## In search of the right shear strain between [001] and [110]: the mean nearest-neighbour distance of CdTe (zinc blende)

Using HSE06 in the unnamed plane-wave code, I looked for the shear strain between [001] and [110] at which the mean nearest-neighbour distance of CdTe (zinc blende) equals 2.829 Å to within 0.001 Å. Only the following settings could be computed: 0, +1.5, +3 and +4.5 %.

At 0 %, the result is 2.842 Å. At the edge of the available range, the first setting gives a value above the target. The search is thus restricted to one side. Setting +1.5 % is tried next and yields 2.837 Å.

Drawing a straight line through the last two results, I expect the target near +3.9 %. I ran the closest available setting, +4.5 %, and got 2.829 Å. Since this is within the tolerance, there was no need for another run.

Here is the full record of those runs, in the order they were made.

```
strain (%),mean nearest-neighbour distance (Å)
0,2.842
1.5,2.837
4.5,2.829
```